**Selecting a crystal from crystals of three elements by its electronic permittivity**

Which of 9 crystals of three elements has an electronic permittivity of 8.181, to within 0.300? To answer this, the electronic permittivity is calculated candidate by candidate with r2SCAN+D3(BJ), using the unnamed code. As a preliminary step, the crystal structures had been relaxed with PBE+D3(BJ), and these structures were then used unchanged. Values of the band gap from earlier calculations are available for all candidates and are listed below.

| candidate | structure | band gap (eV) |
|---|---|---|
| SnSeS | P3m1 | 1.0 |
| WMoS4 | P-6m2 | 0.9 |
| Sc2I3Br3 | R3 | 2.4 |
| Sc2Br3F3 | R3 | 3.4 |
| WMoSe4 | P-6m2 | 0.9 |
| Sc2H3Br3 | R32 | 2.2 |
| Sc2Br3Cl3 | R3 | 3.4 |
| HfNCl | R-3m | 2.5 |
| BiAsF10 | P4/m | 2.9 |

In earlier results for crystals of three elements, those with a larger band gap have mostly shown a lower electronic permittivity, and the selection of candidates relies on this.

The first candidate is BiAsF10, for which the electronic permittivity comes out as 2.215.

Since the result lies below the target, we turn to a crystal with a smaller band gap, namely SnSeS at 1.0 eV. It gives 8.862.

The result is above the target, so we continue with Sc2H3Br3, a candidate with a larger band gap (2.2 eV), and obtain 5.861.

The search ends here without a match. Judging from the results so far and the rule that guided the selection, the sought crystal should have a band gap between 1.0 eV and 2.2 eV, yet none of the untried candidates falls within that interval. The closest result was that of SnSeS, with 8.862.